**Search over share of C replaced by Ge for the wanted mean nearest-neighbour distance of C (diamond)**

The question for C (diamond) is at which share of C replaced by Ge its mean nearest-neighbour distance reaches 2.40 Å, within 0.04 Å. We are answering it with LDA calculations in CP2K 2026.2. Runs are only possible at 0, 25, 50, 87.5 and 100 %.

First up is the run at 25 %, which gives 1.70 Å. That is too low, and one run doesn't tell us which way to go, so we tried 0 % next. It gives 1.53 Å.

Since the last step went the wrong way, the next run is at 87.5 %, on the other side. It comes out at 2.20 Å. Since the last step was in the right direction but too short, we pushed on to 100 %, which gives 2.42 Å. With that inside the tolerance, we can stop. The search used four runs altogether.